Here the aim is to adjust the pressure until the lattice parameter b of Zr2CrMo5N8 (P2/m) comes within 0.001 Å of 2.852 Å. Each run is a calculation with PBEsol in VASP. In the present case, a calculation can be run at 0, 3, 6 and 9 GPa only.

To begin with, we try 6 GPa, and the result is 2.861 Å. Our result is too high, and we use what is known to decide the next step. As pressure usually shortens the lattice parameters, the appropriate setting is 9 GPa. With it we obtain 2.852 Å. With this result the target is met within the tolerance. In total the search required two runs.